## Tuning the pressure of BN (P6_3/mmc) by uniaxial strain along x

We look for the uniaxial strain along x that brings the pressure of BN (P6_3/mmc) to -8.04 GPa, to within 0.40 GPa, with PBE+D3(BJ) calculations run in the unnamed plane-wave code. No setting other than +0.6, +1.2, +1.8, +2.4 and +3 % can be run.

The first run, at +1.8 %, gives -6.14 GPa. The value so far is too high. Since stretching a crystal lowers the pressure in it, the next setting is +2.4 %, which gives -8.05 GPa. The result is close enough to -8.04 GPa, and the search ends here. For exactly -8.04 GPa, interpolation between the runs suggests about +2.397 %.